This section describes a search among 10 crystals of space group P4/mmm for a transverse speed of sound of 3.5 km/s, with a tolerance of 0.1 km/s. Calculations are performed with PBEsol in VASP, one candidate at a time. Before the search, the mean atomic mass of each candidate is already available, as shown in the following table.

```
candidate  mean atomic mass (u)
Co2RuSi3                  50.53
Li2HCl                    12.58
TiVC2                     30.71
NaLaSi2O6                 31.41
W3Mo                     161.87
NaLiBr2                   47.43
NiPtRu2                  113.98
Al2NiRh                   53.89
Ca2SeO                    43.78
In2Pd                    112.02
```

For crystals of space group P4/mmm, it is known from earlier results that a higher mean atomic mass is mostly accompanied by a lower transverse speed of sound. This trend is used to select the next candidate.

As the first candidate, NaLaSi2O6 is calculated, and its transverse speed of sound comes out as 5.0 km/s. A higher mean atomic mass is sought in the next candidate because the last result lies above the target. This leads to In2Pd, with 112.02 u, which gives 1.6 km/s. From the last two results, a linear estimate points to a mean atomic mass of roughly 66.97 u. Among those left, Al2NiRh is closest with 53.89 u. It returns 3.5 km/s. This crystal is therefore accepted as the one looked for, and the search is concluded.